The search covers 12 crystals of four elements. The goal is a volume per atom of 10.0 Å³, within 1.0 Å³. Each candidate is calculated in turn with r2SCAN in VASP. Known beforehand is the mean atomic mass of every candidate:

\begin{tabular}{lrr}
\hline
candidate & structure & mean atomic mass (u) \\
\hline
Ta2Nb3C2N3 & Amm2 & 70.67 \\
Ca6Sb3Br2Cl & P31m & 66.75 \\
La3Y3Nb2O14 & Pm & 49.69 \\
TiTa2Cr2C5 & I4/mmm & 57.38 \\
BaMgTe2O7 & Ama2 & 48.08 \\
TiVCN & P4/mmm & 31.21 \\
Cs2Sr2BrCl5 & I4/mmm & 69.82 \\
CaMgPb2P4 & I-4 & 75.33 \\
GaInAg2S4 & I-42m & 66.07 \\
Ni2PtRu2Si10 & R3m & 53.03 \\
BaFe2AsP & I4mm & 70.98 \\
RbYSO & Pmm2 & 55.61 \\
\hline
\end{tabular}

Earlier results on crystals of four elements give a trend. Where the mean atomic mass is higher, the volume per atom is mostly larger. The choice of candidate follows it. The search starts with Cs2Sr2BrCl5, whose volume per atom is 37.4 Å³. The result lies above the target. Next is TiVCN, with a lower mean atomic mass of 31.21 u. It gives 9.3 Å³. This crystal matches the target. The search ends after two runs.